### Screening crystals that contain zinc for a target longitudinal speed of sound

Of 12 crystals that contain zinc, which reaches a longitudinal speed of sound of 3.741 km/s (tolerance 0.080 km/s)? Each candidate is calculated in turn with PBEsol in GPAW. Candidates and their mean nearest-neighbour distance from prior calculations:

```
candidate       structure  mean nearest-neighbour distance (Å)
Zn3CdO4              Amm2                               1.9786
ZnCdTe2               R3m                               2.6703
ZnSe               P6_3mc                               2.4370
ZnHgS2               P3m1                               2.3779
Zn3Al3As2PS3           Cm                               2.3428
ZnBeS2             P6_3mc                               2.1604
ZnRh            CsCl type                               2.5809
MnZn3          Cu3Au type                               2.6370
HfZn2         cubic Laves                               2.7051
MgZnCd2S4            P3m1                               2.4264
ZnAg2SiS4             I-4                               2.2595
LiZn                Fd-3m                               2.6296
```

The choice of candidate relies on earlier results for crystals that contain zinc, in which a larger mean nearest-neighbour distance mostly came with a lower longitudinal speed of sound.

1. Starting with ZnCdTe2, the longitudinal speed of sound comes out as 3.461 km/s.
2. A smaller mean nearest-neighbour distance should raise the result. Candidate ZnRh (2.5809 Å) gives 5.393 km/s.
3. The last two results, joined by a straight line, place the target near a mean nearest-neighbour distance of 2.6573 Å. Of the remaining candidates, MnZn3 (2.6370 Å) is closest. Result 4.794 km/s.

No crystal found. The results and the search rule place the mean nearest-neighbour distance of the wanted crystal between 2.6370 Å and 2.6703 Å. None of the remaining untried candidates lies in that interval. Nearest value: 3.461 km/s, for ZnCdTe2.